## Tuning Sr2IBr3 (P-6m2) to a chosen density by varying the share of Br replaced by Cl

Our aim is a density of 3.045 g/cm³ for Sr2IBr3 (P-6m2), within 0.020 g/cm³. The setting to vary is the share of Br replaced by Cl, and each run is an r2SCAN calculation in VASP. Runs can be done at 0, 33.3, 66.7 and 100 %, but not at any setting in between or beyond.

A first calculation at 66.7 % yields 2.829 g/cm³. The value is below the target, but one run alone cannot tell us which way to move. A second run at 33.3 % gives 2.938 g/cm³. A linear estimate from the last two runs points to about 1 %. We use 0 %, the nearest setting we can run, and obtain 3.050 g/cm³. That is close enough to the target of 3.045 g/cm³, so the search ends after three runs.